Using PBEsol+DMFT in w2dynamics, I calculate the Sommerfeld coefficient of 9 crystals of space group C222 one by one until one comes to 0.950 mJ/(K²·mol of atoms), within 0.040 mJ/(K²·mol of atoms). All calculations start from structures relaxed with another method, r2SCAN. The DMFT results are for the paramagnetic state at 600 K.

Earlier calculations give the quasiparticle mass enhancement for each candidate, as listed here.

```
candidate      mass enhancement
Ti2WSi6                   1.068
TiNb2Si6                  1.074
Ti2TaSi6                  1.069
Ti2MoSi4Ge2               1.095
Ti2NbSi4Ge2               1.090
Sr2TiTaNi2As4             1.211
Ti2VSi4Ge2                1.139
Ti2TaSi4Ge2               1.072
TaV2Ge6                   1.236
```

To pick candidates, I rely on what earlier results show for crystals of space group C222: those with a larger quasiparticle mass enhancement mostly have a larger Sommerfeld coefficient. I start with Ti2WSi6. The calculation gives 0.651 mJ/(K²·mol of atoms). Too low. The next candidate should have a larger quasiparticle mass enhancement, so I pick Ti2MoSi4Ge2 (1.095), which gives 0.749 mJ/(K²·mol of atoms). The last two results, joined by a straight line, point to a quasiparticle mass enhancement of about 1.150. I pick Ti2VSi4Ge2, the nearest remaining candidate with 1.139, which gives 0.928 mJ/(K²·mol of atoms). This is the crystal I was looking for, so the search ends after three runs.